The question here is which of 12 crystals that contain vanadium has a formation energy of −0.720 eV/atom, within 0.090 eV/atom. I calculated the formation energy for one candidate at a time with r2SCAN in GPAW.

I list below the mean nearest-neighbour distance of the candidates, as known from earlier calculations.

\begin{tabular}{lr}
\hline
candidate & mean nearest-neighbour distance (Å) \\
\hline
TiVGe4 (F222) & 2.59 \\
TaVC (P-3m1) & 2.11 \\
V5CrSi2 (P-4m2) & 2.39 \\
V5SiB2 (I4/mcm) & 2.18 \\
VMoGe4 (Pmc2\_1) & 2.57 \\
V3Sb2 (R-3m) & 2.66 \\
V2WMo (Heusler) & 2.66 \\
Ta2NbVN4 (Amm2) & 2.17 \\
V4AsPC2 (P-6m2) & 2.17 \\
VW3Si8 (P2/m) & 2.57 \\
Ba2VInO6 (Fm-3m) & 2.12 \\
VCrO3 (R3c) & 1.97 \\
\hline
\end{tabular}

For crystals that contain vanadium, earlier results indicate that the formation energy is mostly higher where the mean nearest-neighbour distance is larger. I chose the candidates accordingly.

I began with VW3Si8, which gave −0.328 eV/atom.

With the result too high, a smaller mean nearest-neighbour distance was called for, and V5CrSi2 (2.39 Å) came next, giving −0.457 eV/atom.

A straight line through the last two results put the target at a mean nearest-neighbour distance of about 2.02 Å. Of the remaining candidates, VCrO3 came nearest (1.97 Å) and gave −2.477 eV/atom.

The value was too low. V5SiB2 has a larger mean nearest-neighbour distance (2.18 Å) and gave −0.744 eV/atom.

With this result inside the tolerance, this crystal is the one sought, found after four runs.